Which thickness of a film with (111) faces brings the density of states near the Fermi level of W (Pm-3n) to 0.921 states/eV per atom within 0.030 states/eV per atom? PBEsol runs in Quantum ESPRESSO 7.5 decide it. Settings other than 4, 5.5, 6.9 and 8.4 Å cannot be run.

Beginning at 4 Å: 1.480 states/eV per atom. Since the first run already sat at an end of the range and came out too high, the search can only move the other way. 5.5 Å gives 1.055 states/eV per atom. Still short of the target. Continuing to 8.4 Å gives 0.903 states/eV per atom. Done: 8.4 Å gives 0.903 states/eV per atom, close enough to 0.921 states/eV per atom, in three runs.

The runs described above are listed below in the order they were made.

<table>
<tr><th>thickness (Å)</th><th>DOS within 0.2 eV of the Fermi level (states/eV per atom)</th></tr>
<tr><td>4</td><td>1.480</td></tr>
<tr><td>5.5</td><td>1.055</td></tr>
<tr><td>8.4</td><td>0.903</td></tr>
</table>